How the biaxial strain in the (001) plane sets the band gap of GaAs (zinc blende)

In this example, the question is at which biaxial strain in the (001) plane the band gap of GaAs (zinc blende) reaches 1.92 eV, within 0.01 eV. To answer it, we run calculations with r2SCAN0 in VASP. For the geometry, the structures were taken as relaxed earlier with PBE. For this question, the allowed settings are -2, -1, 0 and +1 %. A run at any other setting is not possible.

The first calculation, at +1 %, gives 1.64 eV. With the first run at the end of the range and its value too low, the settings on one side are all that is left. The run with -1 % gives 1.87 eV. We are moving the right way but have not arrived. A run further on, at -2 %, gives 1.92 eV. Here the result matches the target of 1.92 eV within the tolerance, and the search ends.

To keep track of what we did, the next table gathers each run in the order it was made.

```
strain (%)  band gap (eV)
1                    1.64
-1                   1.87
-2                   1.92
```